Which of the 12 crystals that contain silicon has a band gap of 2.291 eV, give or take 0.200 eV? I checked one candidate at a time with PBEsol+D3 calculations in GPAW. Relaxation of the structures was done earlier, with PBE. The table gives the mean atomic mass, known beforehand, for each candidate.

| candidate | structure | mean atomic mass (u) |
|---|---|---|
| LiAlSi2O6 | C2/c | 18.61 |
| SiSnC2 | P3m1 | 42.70 |
| Si3Ge3N8 | Imm2 | 29.59 |
| Si3GeC6 | Cm | 22.90 |
| SiC | wurtzite | 20.05 |
| CaGa2Si2 | I4/mmm | 47.14 |
| Si4SnC5 | P3m1 | 29.11 |
| SiO2 | C222_1 | 20.03 |
| ZnSiN2 | Pna2_1 | 30.37 |
| SrZn2Si2 | Imm2 | 54.91 |
| SiGeO4 | P2_1/c | 27.45 |
| SiC | P6_3mc | 20.05 |

Earlier results for crystals that contain silicon show that those with a higher mean atomic mass mostly have a smaller band gap, so I used that to guide the choice. First up was SrZn2Si2, with a result of 0.000 eV. That is too low, so the next candidate needed a lower mean atomic mass: SiSnC2, with 42.70 u. It gave 1.042 eV. A straight line through the last two results puts the target at a mean atomic mass of about 28.06 u. Of the candidates left, SiGeO4 comes nearest (27.45 u), and it gave 2.449 eV. That matches the target of 2.291 eV, so the search among the crystals ended here after three runs.